Question: which share of Al replaced by Sc gives AlN (zinc blende) a bulk modulus of 175 GPa, within 3 GPa? It is answered by runs with r2SCAN in the unnamed plane-wave code. The setting must be one of 0, 25, 50, 75 and 100 %, as no other runs are possible.

The first run, at 75 %, gives 160 GPa. The result lies below the target. To find the direction, a second run is made at 100 %: 150 GPa. The last step went the wrong way, so the next run is at 25 %, on the other side. It gives 190 GPa. Next comes 50 %, the available setting nearest to 53 %, where a straight line through the last two runs reaches the target. It gives 174 GPa. Here the result meets the target of 175 GPa within the tolerance, and the search is finished.